**A target minimum direct gap among sheets that contain germanium**

The question: which of 8 sheets that contain germanium has a minimum direct gap of 1.6 eV, within 0.1 eV? We calculate the minimum direct gap with LDA in SIESTA 5.4.2, one candidate at a time.

Earlier calculations give us the mean nearest-neighbour distance of every candidate, listed below.

```
candidate	form	mean nearest-neighbour distance (Å)
GeSnSe4	single layer	2.61
GeSn2Se3S3	single layer	2.55
Sc2Ge2S5	single layer	2.56
GaGeTe	2 layers	2.50
GeSe	single layer	2.54
GeAs	single layer	2.45
GeSnBi4Te8	2 layers	3.03
Ge2SeS	single layer	2.47
```

Among sheets that contain germanium, a larger mean nearest-neighbour distance mostly goes with a smaller minimum direct gap, according to earlier results. That helps us pick the next candidate. The first candidate is Ge2SeS, and its minimum direct gap comes out as 1.1 eV. Below the target, so we choose GeAs, whose mean nearest-neighbour distance of 2.45 Å is smaller, and obtain 1.6 eV. So this is the crystal we wanted, and the search ends here.